This section describes a search: at which biaxial strain in the (001) plane does the volume per atom of SiGe3Sn2N8 (C2) come to 13.054 Å³, within 0.030 Å³? The calculations were done with PBE, using VASP. For this question the available settings are 0, +1.2, +2.4 and +3.6 %. Intermediate values cannot be run.

Our starting point is 0 %, which gives 12.450 Å³.

The result so far is too low, and stretching a crystal usually gives it more volume. On that basis the search continues with +2.4 %, which returns 12.857 Å³.

Drawing a straight line through the last two results, we expect the target at about +3.6 %. The nearest setting we can use is +3.6 %, and it gives 13.061 Å³.

The result lies within the tolerance, which completes the search after three runs.